Search among 12 crystals of the Cu3Au type for a Debye temperature of 326.53 K (tolerance 8.00 K). Each candidate run separately, r2SCAN in VASP 6.6.1.

Mean atomic mass of each candidate, already known:

| candidate | mean atomic mass (u) |
|---|---|
| PdPt3 | 173 |
| Pd3Pt | 129 |
| BaIn3 | 120 |
| LaPd3 | 115 |
| Mg3P | 26 |
| YPd3 | 102 |
| ScPd3 | 91 |
| Al3Cu | 36 |
| ZrPt3 | 169 |
| LaIn3 | 121 |
| AuRh3 | 126 |
| CoNi3 | 59 |

The choice of candidates relies on earlier results for crystals of the Cu3Au type, in which a higher mean atomic mass has mostly come with a lower Debye temperature.

Began with BaIn3, which gives 194.39 K. This is too low, so the next candidate has a lower mean atomic mass: Al3Cu, with 36 u. It gives 449.49 K. From the last two results, linearly, target at mean atomic mass ≈ 76 u. ScPd3 comes closest with 91 u and gives 348.46 K. Linear estimate puts the mean atomic mass at about 103 u, so YPd3 (102 u) is next. It gives 316.81 K. End of search, no crystal found. Bounds on mean atomic mass implied by the results and the guiding rule: 91 u to 102 u. No untried candidate lies inside these bounds. Closest: YPd3 (316.81 K).